The share of Si replaced by Ge is sought at which Si (Ia-3) has a mean nearest-neighbour distance of 2.46 Å, within 0.01 Å, using calculations with PET-OMAD-S in UPET 0.3.1. No settings other than 0, 25, 62.5, 87.5 and 100 % were accessible to the calculations.

The first run, at 87.5 %, gives 2.43 Å. Since the value is too low and one run leaves the direction open, the next run is at 25 %, giving 2.36 Å. The last step went the wrong way, so the next run is at 100 %, on the other side. It gives 2.45 Å. This lies within the tolerance, and the search ends after three runs.